Among 14 crystals of space group Fm-3m, the one with a shear modulus of 36.58 GPa, within 4.00 GPa, is sought. The shear modulus is calculated for one candidate at a time with PET-OMat-S in UPET. The mean nearest-neighbour distance of each candidate, known from earlier calculations, is listed in the following table.

```
candidate   mean nearest-neighbour distance (Å)
Cs2CuPbBr6                               2.9204
Fe3Ni                                    2.4618
Rb2WBr6                                  2.8384
MnFeNi6                                  2.5077
VFeNi6                                   2.5060
ZrVF6                                    2.0369
Nd2AlFeO6                                2.0410
AgAu7                                    2.9373
NiAu7                                    2.8915
SrFeRu2O6                                2.1245
Au7Mo                                    2.9383
Cu7Pd                                    2.5936
InW3                                     2.8144
AlFe3                                    2.4802
```

Among crystals of space group Fm-3m, earlier results indicate that the shear modulus is mostly lower where the mean nearest-neighbour distance is larger. This trend was used in selecting candidates.

1. The first candidate is VFeNi6, for which a shear modulus of 95.51 GPa is obtained.
2. This result is too high, so a crystal with a larger mean nearest-neighbour distance is taken next: Au7Mo, with a mean nearest-neighbour distance of 2.9383 Å. It gives 15.11 GPa.
3. Based on a straight line through the last two values, the target lies at a mean nearest-neighbour distance of approximately 2.8229 Å. The closest candidate not yet calculated is InW3, at 2.8144 Å, and its result is 37.02 GPa.

The search ends with InW3, for which 37.02 GPa is obtained, meeting the target of 36.58 GPa.